### Finding a crystal with a given band gap among crystals of space group R3m

PBE0@PBE calculations in GPAW 26.7.0, done one candidate at a time, are used to find which of 12 crystals of space group R3m has a band gap within 0.200 eV of 5.507 eV. The crystal structures used here had been relaxed beforehand with PBE.

The table gives the known mean atomic mass of every candidate.

| candidate | mean atomic mass (u) |
|---|---|
| KBrO3 | 33 |
| GeSnTeS | 88 |
| SrCaPt3O8 | 65 |
| TaAu3Se3S | 130 |
| CaMgTeSe | 68 |
| Li4GaIn3Se8 | 67 |
| TaGaC2 | 69 |
| CsLiNb2O6 | 42 |
| GaAlN2 | 31 |
| NaCNO | 16 |
| BiSb | 165 |
| CaMgPt3O8 | 60 |

The choice is guided by earlier results for crystals of space group R3m, in which a higher mean atomic mass mostly goes with a smaller band gap.

The search begins with NaCNO, for which the band gap is 6.581 eV. This is too high, so we move to a crystal with a higher mean atomic mass: CsLiNb2O6, with 42 u. It gives 5.511 eV. That is within the tolerance, so the search ends with this crystal.